Search among 15 crystals that contain titanium for an elastic constant C11 of 333.2 GPa within 10.0 GPa, calculating one candidate at a time with SevenNet-0 in SevenNet. The volume per atom of each candidate is known from earlier calculations.

```
candidate            structure  volume per atom (Å³)
Hf2Ti2VN5                  R3m                10.366
TiWN                      P3m1                11.945
HfTiPb2O6               P4/mmm                13.502
MgTiO3                     R-3                10.548
Ti5Pt5Si2Ge3               R3m                17.601
SrTi2PbO6                 I4mm                12.951
TiAl2Co2Ni               P-4m2                15.144
Ba2ZrTiO6                 P4mm                14.329
PbTiO3        cubic perovskite                12.532
CaTiS3                    P4mm                23.830
TiNbMoN3                  P3m1                10.297
HfTiAsC                 P4/mmm                15.500
ZrTi2NbN4               P4/mmm                10.765
Ti2MoN3                  P-3m1                 9.781
HfTiSiGeO8               I-4m2                10.982
```

In earlier results for crystals that contain titanium, the elastic constant C11 is mostly lower when the volume per atom is larger. This is used to pick candidates.

First candidate: HfTiAsC, elastic constant C11 269.2 GPa.

The value lies below the target, and a candidate with a smaller volume per atom is taken: SrTi2PbO6 (12.951 Å³), which gives 255.9 GPa.

SrTi2PbO6 moved away from the target, against the rule of thumb, so volume per atom is not all that counts. The search continues. Since the result is too low, the next candidate has a smaller volume per atom. We choose TiNbMoN3 (10.297 Å³) and obtain 337.8 GPa.

That meets the target. The search ends with this crystal after three runs.